At which pressure does ZrTiSi2 (Pmmm) reach a lattice parameter b of 3.8494 Å, within 0.0010 Å? I worked this out with PET-OMat-S calculations in UPET. Keep in mind that the calculations can only be done at 0, 2, 4, 6 and 8 GPa.

The run at 0 GPa came first, with 3.8733 Å. With the current value too high, and given that pressure usually shortens the lattice parameters, the sensible next step was 4 GPa. It produced 3.8636 Å. From a linear estimate through the last two runs, the target should be at about 9.9 GPa. At 8 GPa, the nearest available setting, the result was 3.8499 Å. With that, the target of 3.8494 Å is met within the tolerance, and the search is done.

The table that follows lists the same runs again, in the order in which they were made.

```
pressure (GPa),b (Å)
0,3.8733
4,3.8636
8,3.8499
```